Using SevenNet-0 in SevenNet 0.13.0, we will search for the biaxial strain in the (0001) plane at which the volume per atom of Cr2SbTe (P-6m2) comes to 21.34 Å³, allowing a deviation of 0.04 Å³. Keep in mind that runs can only be done at the following settings: -2.4, -1.2, 0, +1.2 and +2.4 %.

Our first try is at 0 %, and it gives 21.61 Å³. So far the value is too high. Since stretching a crystal usually gives it more volume, the next setting should lie on the side this points to, so we try −2.4 %. It gives 21.36 Å³. Since this lies within the tolerance, no further runs are needed.